Which biaxial strain in the (001) plane brings the minimum direct gap of Si3Ge3N8 (Pm) to 3.39 eV, give or take 0.01 eV? Runs with LDA in CP2K 2026.2 settle it. All geometries had first been relaxed with PBE, a different method from the one used here. The available runs cover -0.5, 0, +0.5 and +1 % and nothing in between.

The search opens at 0 %, where the result is 3.35 eV. The result lies below the target, and one run cannot tell whether to raise or lower the setting. A second run at -0.5 % probes this and gives 3.39 eV. With 3.39 eV at -0.5 %, the target is reached, after two runs.